A target density among crystals that contain hafnium

Among 16 crystals that contain hafnium, we look for one with a density of 7.336 g/cm³ within 0.300 g/cm³, calculating the density with r2SCAN in VASP for one candidate at a time. Each candidate comes with a known mean atomic mass, collected in the table below.

```
candidate,mean atomic mass (u)
HfAlIrRu (F-43m),124.69
HfTiNb2C2N2 (P3m1),58.03
HfNb2MoC4 (C2/m),63.54
HfSiS (P4/nmm),79.55
Hf2NbMoN4 (I-4m2),75.23
ZrHf2Ga (Pmm2),129.48
Zr3Hf2Ti3Si8 (Pmm2),62.43
ZrHf2NiSi4 (Pm),77.40
SrCaHf2O6 (Imm2),58.07
HfC2 (P6/mmm),67.50
HfWSi4 (Amm2),79.11
ZrHf2TiO8 (P-42m),52.01
NaLaZrHfO6 (F-43m),52.76
BaNaHfBiO6 (F-43m),64.38
HfTiCN (I-4m2),63.09
Hf3Ta3C4 (P3m1),112.64
```

The choice follows a trend from earlier results for crystals that contain hafnium: where the mean atomic mass is higher, the density is mostly higher as well.

1. Our first calculation, for Zr3Hf2Ti3Si8, gives a density of 6.165 g/cm³.
2. We continue with Hf2NbMoN4, whose mean atomic mass is higher at 75.23 u, because the last result is too low. This yields 11.371 g/cm³.
3. From a linear estimate through the last two results, the target lies at a mean atomic mass of about 65.31 u. The closest remaining crystal, BaNaHfBiO6 (64.38 u), gives 7.521 g/cm³.

This crystal is the one the search looks for, so it ends here.